**Matching a wanted mean nearest-neighbour distance among crystals that contain tellurium**

The task is to find, among 15 crystals that contain tellurium, one with a mean nearest-neighbour distance of 2.5526 Å within 0.0300 Å. The mean nearest-neighbour distance is calculated with PET-OMAD-S in UPET, candidate by candidate.

The candidates and their known mean atomic masses are listed below.

\begin{tabular}{lrr}
\hline
candidate & structure & mean atomic mass (u) \\
\hline
Pb2Bi2Te5 & Cm & 163.37 \\
Ge3SnTe2S2 & P4/mmm & 81.99 \\
Ga2Tl2TeSe2S & Fmm2 & 108.23 \\
Ta4InTe4Se4 & F-43m & 128.07 \\
ZnSn2Pb3Te6 & C2/m & 140.83 \\
ZnTe5 & Pmna & 117.23 \\
La2BeSb2Te & P-6m2 & 109.66 \\
Zr8Te3SeN8 & Imm2 & 65.18 \\
ZnBeTeSe & P222\_1 & 70.24 \\
HgPbTeS & Pmm2 & 141.86 \\
Mg5Te3Se2 & R3m & 66.23 \\
NaLiCu2Te2 & P-3m1 & 68.70 \\
Li6TeO6 & R-3 & 20.40 \\
Zn4Te3Se & P3m1 & 90.41 \\
Zn2HgTeS2 & P3m1 & 87.18 \\
\hline
\end{tabular}

The choice is guided by earlier results for crystals that contain tellurium: there, a higher mean atomic mass mostly means a larger mean nearest-neighbour distance. We start with Pb2Bi2Te5. Its mean nearest-neighbour distance comes out as 3.0571 Å. This is too high, so next is a crystal with a lower mean atomic mass: Ga2Tl2TeSe2S, with 108.23 u. It gives 2.6082 Å. Since the value is too high, we pick Zn4Te3Se, whose mean atomic mass is lower at 90.41 u. The result is 2.5575 Å. This crystal fits the target within tolerance, so the search stops here.